For Al2AsP (R3m), the lattice parameter c depends on the share of Al replaced by Ga. The search seeks a lattice parameter c of 19.439 Å, within 0.001 Å. The calculations use VASP 6.6.1 with PBE. The possible settings are 0, 25, 50, 75 and 100 %. Values between them were not calculated.

A first calculation at 100 % yields 19.455 Å. A result that is too high at an extreme setting leaves settings on one side only. The search therefore continued with 50 %. This run gave 19.444 Å. A linear estimate from the last two runs puts the target near 27 %. The closest setting is 25 %, which gives 19.439 Å. The value is within the tolerance of the target, so the search stopped.

The following table summarizes the runs. Their order is the order in which they were made.

| share replaced (%) | c (Å) |
|---|---|
| 100 | 19.455 |
| 50 | 19.444 |
| 25 | 19.439 |